The question is which of 12 crystals that contain tin has a formation energy of −1.09 eV/atom, within 0.06 eV/atom. The formation energy is calculated with MACE-MPA-0+D3(BJ) in MACE, for one candidate at a time. The following table collects known values. It lists the volume per atom of each candidate, as found in earlier calculations.

```
candidate,volume per atom (Å³)
Zn2GeSn2O8 (C2/m),12.4
Sn2TeS3 (R-3m),25.0
Zn4SiGeSn2O12 (R3),10.3
ZrSnS4 (Imma),23.0
HfSn3O8 (I-42m),11.5
Sr6GeSnO2 (Pmma),25.7
Ge2SnS4O2 (P1),21.2
ZrSnS4 (P2/m),22.4
Zr2Si2GeSnN8 (Pm),13.6
Na4Zn2GeSnO8 (P-1),11.1
Sn2CO2 (I-4m2),14.8
Ba2SnPbO6 (Fm-3m),15.2
```

Among crystals that contain tin, the volume per atom and the formation energy mostly rise together. So a larger volume per atom points to a higher formation energy. This guides the next choice.

The search starts with HfSn3O8. It gives −2.28 eV/atom. This lies below the target. A crystal with a larger volume per atom is tried next: ZrSnS4 (P2/m), at 22.4 Å³. The result is −1.05 eV/atom. So this crystal meets the target of −1.09 eV/atom. The search stops.